# Searching crystals of space group Pmm2 for a given shear modulus

Among 11 crystals of space group Pmm2, we seek a shear modulus of 57 GPa, allowing a deviation of 1 GPa. Calculations with EAM in LAMMPS proceed one candidate at a time. The table below lists the mean nearest-neighbour distance for every candidate, taken from earlier calculations.

| candidate | mean nearest-neighbour distance (Å) |
|---|---|
| FeCo2Pt | 2.4995 |
| FeCo2Ni | 2.5008 |
| Ag7Pd | 2.8344 |
| AgPtMo2 | 2.7880 |
| Fe2Co2Ni3Pt | 2.5052 |
| Fe4Ni2PdPt | 2.5566 |
| CuPtMo2 | 2.7306 |
| Fe3Co4Ni5 | 2.5050 |
| FeCo2Pd | 2.5475 |
| Fe2NiPt | 2.5434 |
| Fe2CoPt | 2.5545 |

The choice of the next candidate follows a trend seen in earlier results for crystals of space group Pmm2: a larger mean nearest-neighbour distance mostly comes with a lower shear modulus.

1. For Ag7Pd, our first candidate, the calculation yields 33 GPa.
2. We are below the target and move to Fe4Ni2PdPt, whose mean nearest-neighbour distance of 2.5566 Å is smaller. This gives 47 GPa.
3. Since the result falls short of the target, the next candidate has a smaller mean nearest-neighbour distance. We take FeCo2Ni (2.5008 Å) and find 56 GPa.

This is the crystal the search looks for, and the search ends after three runs.